We searched 10 crystals of two elements for a bulk modulus of 70.69 GPa (tolerance 1.00 GPa), calculating one candidate after another with RPBE+D3 in GPAW 26.7.0. For each candidate, the volume per atom from earlier calculations is as follows:

```json
[
  {"candidate": "AlAs (wurtzite)", "volume per atom (Å³)": 23.2},
  {"candidate": "InP (wurtzite)", "volume per atom (Å³)": 26.1},
  {"candidate": "InSb (wurtzite)", "volume per atom (Å³)": 35.6},
  {"candidate": "GaAs (wurtzite)", "volume per atom (Å³)": 23.6},
  {"candidate": "AlAs (zinc blende)", "volume per atom (Å³)": 23.2},
  {"candidate": "InSb (zinc blende)", "volume per atom (Å³)": 35.6},
  {"candidate": "AlSb (zinc blende)", "volume per atom (Å³)": 29.6},
  {"candidate": "GaAs (zinc blende)", "volume per atom (Å³)": 23.6},
  {"candidate": "GaN (zinc blende)", "volume per atom (Å³)": 12.1},
  {"candidate": "CdTe (wurtzite)", "volume per atom (Å³)": 35.3}
]
```

The choice is guided by earlier results for crystals of two elements: in these, a larger volume per atom usually comes with a lower bulk modulus.

First up is GaN: its bulk modulus comes out at 180.26 GPa. Above the target, hence a larger volume per atom: AlSb, with 29.6 Å³, gives 52.89 GPa. A linear estimate from the last two points suggests a volume per atom near 27.2 Å³. The closest remaining candidate is InP, at 26.1 Å³, giving 60.44 GPa. Since the value falls short, we chose GaAs (zinc blende), with a smaller volume per atom of 23.6 Å³, and obtained 66.11 GPa. Below the target, hence a smaller volume per atom: AlAs (wurtzite), with 23.2 Å³, gives 71.29 GPa. This meets the target of 70.69 GPa, so it is the crystal in question.